Using HSE06 in VASP, we look for the shear strain between [001] and [110] at which Mg2Si (antifluorite) has a band gap of 0.57 eV, give or take 0.01 eV. We took structures that had already been relaxed with r2SCAN. We can only run the calculation at 0, +1.5, +3 and +4.5 %.

At +3 %, the first run gives 0.44 eV.

That is too low, and one run does not tell us which way to go, so we try a second run at +4.5 %. It gives 0.34 eV.

Following a straight line through the last two runs, the target falls at about +1.1 %. So the next run is at +1.5 %, the nearest available setting, giving 0.52 eV.

The linear estimate from the last two runs is about +0.7 %. The nearest setting we can use is 0 %, and it gives 0.57 eV.

This meets the target of 0.57 eV within the tolerance, so no further runs are needed.